We want the biaxial strain in the (110) plane at which CaLaSn6 (P4/mmm) has a volume per atom of 27.2 Å³. A deviation of up to 0.1 Å³ is acceptable. The calculations use PBEsol in CP2K. Only the settings -2, -1, 0, +1 and +2 % are open to us.

We begin at 0 %. The result is 27.6 Å³. At this point the value is too high. A known fact helps here: stretching a crystal usually gives it more volume. It points the search toward −1 %. The value for −1 % is 27.3 Å³. This meets the target within the tolerance. The search took two runs.